So, for In3BP4 (P-43m), we're looking for the pressure where the density comes out at 4.720 g/cm³, within 0.005 g/cm³. Each run is a PBEsol calculation in ABINIT. Our options for the calculation are 0, 0.5, 1, 1.5 and 2 GPa. Any answer has to be one of these.

First we try 0 GPa, which gives 4.692 g/cm³.

So far the result is too low. We know that pressure raises the density. That points us to 0.5 GPa, which comes out at 4.720 g/cm³. So we are within the tolerance of the target and can stop here.